Finding the share of P replaced by As that gives SiP2O7 (P2_1/c) the wanted mean nearest-neighbour distance

We're searching for the share of P replaced by As that gives SiP2O7 (P2_1/c) a mean nearest-neighbour distance of 1.704 Å, plus or minus 0.008 Å, by running PBEsol in VASP 6.6.1 at several settings. The set of possible runs is limited to 0, 25, 50, 75 and 100 %.

So first we try 75 %. That gives 1.659 Å. That's too low, but one run doesn't tell us which way to go, so we try 25 % next. It gives 1.581 Å. Since the step went the wrong way, the next run goes to the other side, at 100 %, and gives 1.704 Å. That is within the tolerance, so the search ends here, after three runs.